# Screening crystals with the wurtzite structure for a target bulk modulus

The search covers 12 crystals with the wurtzite structure. The target is a bulk modulus of 71.9 GPa with a tolerance of 4.0 GPa, and each candidate is calculated singly with PET-OMat-S in UPET. Previous calculations have determined the mean nearest-neighbour distance of all candidates. The table gives these results.

```json
[
  {"candidate": "BeSe", "mean nearest-neighbour distance (Å)": 2.241},
  {"candidate": "SiGe", "mean nearest-neighbour distance (Å)": 2.421},
  {"candidate": "GaSb", "mean nearest-neighbour distance (Å)": 2.689},
  {"candidate": "GaP", "mean nearest-neighbour distance (Å)": 2.383},
  {"candidate": "InSb", "mean nearest-neighbour distance (Å)": 2.872},
  {"candidate": "MgS", "mean nearest-neighbour distance (Å)": 2.465},
  {"candidate": "GaN", "mean nearest-neighbour distance (Å)": 1.967},
  {"candidate": "CuCl", "mean nearest-neighbour distance (Å)": 2.318},
  {"candidate": "CuO", "mean nearest-neighbour distance (Å)": 1.949},
  {"candidate": "AlSb", "mean nearest-neighbour distance (Å)": 2.696},
  {"candidate": "MnSe", "mean nearest-neighbour distance (Å)": 2.570},
  {"candidate": "GaAs", "mean nearest-neighbour distance (Å)": 2.489}
]
```

Earlier work on crystals with the wurtzite structure links the mean nearest-neighbour distance to the bulk modulus inversely. Where the mean nearest-neighbour distance is larger, the bulk modulus mostly falls. This guides the selection.

The search starts with MnSe, which gives 46.9 GPa. Since the result is too low, a candidate with a smaller mean nearest-neighbour distance is chosen. GaP has a mean nearest-neighbour distance of 2.383 Å and gives 76.9 GPa. A straight line through the last two results puts the target at a mean nearest-neighbour distance of about 2.414 Å. Of the remaining candidates, SiGe comes nearest, with 2.421 Å. It gives 71.5 GPa. This crystal is therefore the one sought, and the search ends.